Here we look for a crystal with an effective electron mass of 0.17 mₑ, within 0.02 mₑ, among 16 crystals of three elements. One candidate at a time is calculated with GLLB-SC using GPAW. For the geometry, the structures were taken as relaxed earlier with PBEsol. The table below collects the band gap for all candidates, known from earlier calculations.

| candidate | band gap (eV) |
|---|---|
| GaAlSb2 (R3m) | 0.7 |
| MgCdTe2 (P3m1) | 2.4 |
| Li5SbO5 (C2/m) | 5.7 |
| Zn3Te2S (P3m1) | 1.0 |
| Mg4H5F3 (Imm2) | 8.3 |
| Cd2SeS (P-4m2) | 1.8 |
| ZnGeP2 (I-42d) | 1.9 |
| KLiS (P4/nmm) | 6.5 |
| Si5PbN8 (F-43m) | 3.6 |
| BaCdF4 (P4/mmm) | 7.6 |
| Pb2SeS (Fd-3m) | 0.8 |
| Ga2InP3 (P3m1) | 1.9 |
| Ba3SeS2 (P-6m2) | 4.3 |
| K2SeBr6 (Fm-3m) | 2.9 |
| SnPBr (Cm) | 0.9 |
| CaCO3 (Pnma) | 7.4 |

Since earlier results for crystals of three elements show that a larger band gap mostly comes with a larger effective electron mass, the band gap gives us a hint about where to look.

To start, we calculate Li5SbO5 and obtain 0.63 mₑ. That is too high, so next is a crystal with a smaller band gap: ZnGeP2, at 1.9 eV. It gives 0.38 mₑ. Because the result is too high, we choose GaAlSb2, whose band gap of 0.7 eV is smaller. Its result is 0.05 mₑ. A straight line through the last two results puts the target at a band gap of about 1.1 eV. Among the crystals left, Zn3Te2S comes nearest (1.0 eV), and it gives 0.16 mₑ. That value is close enough to the target of 0.17 mₑ, and this crystal is the one the search was after. It took four runs.